At which biaxial strain in the (001) plane does the minimum direct gap of ScSbTe2Se (P2_1/m) come to 1.122 eV, within 0.005 eV? We run r2SCAN+D3(BJ) calculations in GPAW to find out. We restrict the search to -4.5, -3, -1.5 and 0 %, since the setup allows runs at these settings only.

We start at 0 % and get 1.138 eV. At the outermost setting the first run gives a value that is too high. The remaining candidates all lie on one side, and the next run, with -1.5 %, gives 1.125 eV. The run at -1.5 % gives 1.125 eV and meets the target of 1.122 eV. The search takes two runs.